**Target transverse speed of sound in crystals of space group I4/m**

Which of 11 crystals of space group I4/m has a transverse speed of sound of 3.7 km/s, within 0.1 km/s? We calculate the transverse speed of sound for one candidate at a time with PET-OMAD-S in UPET 0.3.1.

Each candidate's mean atomic mass is already known. It is listed below.

| candidate | mean atomic mass (u) |
|---|---|
| TiW4 | 156.65 |
| B2Te5 | 94.23 |
| Y5AuTe4 | 115.19 |
| Mg5TeS4 | 37.74 |
| Sc4InN5 | 36.47 |
| Ni4Mo | 66.14 |
| YAl4N5 | 26.69 |
| Hf5CN4 | 96.05 |
| ZrTi4N5 | 35.27 |
| ZrHf4N5 | 87.52 |
| ScAu4 | 166.57 |

Among crystals of space group I4/m, a higher mean atomic mass mostly goes with a lower transverse speed of sound. Earlier results show this, and the search uses it. We start with YAl4N5. It gives 5.6 km/s. The result is above the target. Next is Hf5CN4, whose mean atomic mass is higher, at 96.05 u. It gives 3.5 km/s. A straight line through the last two results points to a mean atomic mass of about 89.44 u. So ZrHf4N5, with 87.52 u, is next. This gives 3.5 km/s. This falls short. The next candidate, Ni4Mo, has a lower mean atomic mass of 66.14 u. Its result is 3.1 km/s. The result for Ni4Mo does not follow the rule of thumb. So mean atomic mass does not explain everything. The search continues. As the value was below the target, Mg5TeS4 was calculated next, having a lower mean atomic mass, 37.74 u. It gave 3.7 km/s. This is the crystal the search looked for.